### Search for a target minimum direct gap among crystals of space group Cmm2

The aim is to find, among 9 crystals of space group Cmm2, one with a minimum direct gap of 3.070 eV to within 0.090 eV. Candidates are calculated one after another using r2SCAN in GPAW 26.7.0.

The mean atomic mass is already known for every candidate and is listed below.

| candidate | mean atomic mass (u) |
|---|---|
| TiIr2WO8 | 62.0 |
| In8Te6SeS | 112.2 |
| MgZn2CdTe2Se2 | 85.1 |
| Zr2HfTiO8 | 44.7 |
| ZnSn2O3 | 58.5 |
| Ga2In2SbP3 | 73.0 |
| VCu3Se2S2 | 58.0 |
| Mg3Zn3Cd2Se8 | 70.4 |
| ZrGeSn2O8 | 44.1 |

Among crystals of space group Cmm2, a higher mean atomic mass has mostly gone with a smaller minimum direct gap in earlier results. The choice of candidate follows this. The first candidate is MgZn2CdTe2Se2, with a calculated minimum direct gap of 1.446 eV. Too low a result leads to Zr2HfTiO8, a candidate with a lower mean atomic mass (44.7 u). The calculation gives 3.052 eV. That crystal meets the target of 3.070 eV, and the search stops here.